The question in this part is which of 13 films with (11-20) faces has an ionisation energy of 7.0 eV, within 0.1 eV, where the ionisation energy is calculated for one candidate at a time with HSE06@PBE in GPAW 26.7.0. For the structures, I used geometries that had been relaxed earlier with PBEsol.

The band gap of each candidate is already known from earlier calculations and is listed in the table below.

```
candidate         crystal structure    film  band gap (eV)
MgSiN2(11-20)                   R3m   9.2 Å           2.88
Cd2TeSe(11-20)                 P3m1  11.1 Å           1.97
LuYO3(11-20)                   P3m1   7.2 Å           4.34
Tl3AsSe3(11-20)                 R3m  14.6 Å           1.34
MgCd2S3(11-20)                 P3m1   6.1 Å           3.15
MgPbSeS(11-20)                  R3m   8.0 Å           2.43
LaYO3(11-20)                   P3m1   3.8 Å           4.30
AlGaO3(11-20)                   R-3   7.3 Å           4.07
LaAgF4(11-20)                  R-3m   8.3 Å           4.59
Y2O3(11-20)                   P-3m1   7.3 Å           4.22
B2SbAs(11-20)                   R3m   8.9 Å           0.95
Al2GaInN4(11-20)               P3m1   8.1 Å           2.41
CdPbSe2(11-20)                 R-3m   6.2 Å           0.80
```

For films with (11-20) faces, earlier results indicate that a larger band gap usually goes together with a higher ionisation energy. This helped in deciding which candidate to try.

Starting with MgSiN2(11-20), the ionisation energy comes out as 5.6 eV.

As this is too low, a crystal with a larger band gap was needed, so LaAgF4(11-20) (band gap of 4.59 eV) came next and gave 7.0 eV.

As this falls within the allowed deviation from 7.0 eV, this crystal is the one that was sought, and the search stopped here.